## Crystals that contain tin: locating a crystal with a prescribed band gap

From 15 crystals that contain tin, a crystal with a band gap of 1.234 eV, within 0.050 eV, was sought. Each candidate was calculated individually with MS2 in GPAW 26.7.0. Structural relaxation had been carried out beforehand with PBEsol, and those structures were used without change. Known values of the mean atomic mass for all candidates were as follows.

```
candidate              mean atomic mass (u)
BeSnSe2 (R-3m)                           71
MgSnSe2 (R-3m)                           75
Au2PtSn (Heusler)                       177
SnSiO4 (I4_1md)                          35
TiNiSn (half-Heusler)                    75
CuAg2Sn (Heusler)                        99
Ge2SnTe3 (Immm)                         108
SnO2 (fluorite)                          50
CuAgSn (I4mm)                            97
SrSn2O3 (P2_1/m)                         62
Ge2SnPb (P-4m2)                         118
Cu3Sn2Bi3 (Pmm2)                        132
Si3Sn (P3m1)                             51
SiSnC2 (P-4m2)                           43
GeSnTeS (R3m)                            88
```

Earlier results for crystals that contain tin showed that those with a higher mean atomic mass mostly had a smaller band gap. This guided the choice of candidates.

For SrSn2O3, the first crystal calculated, the result was 1.128 eV.

Since the value fell short of the target, the next candidate had a lower mean atomic mass. This was Si3Sn (51 u), which gave 0.328 eV.

With Si3Sn, the value departed from the target, contrary to the guide. Since the mean atomic mass was evidently not the only influence, more candidates were tried. The next candidate, SiSnC2, was chosen for its lower mean atomic mass of 43 u, because the previous value was too low. It gave 1.240 eV.

This crystal met the requirement, and the search ended after three runs.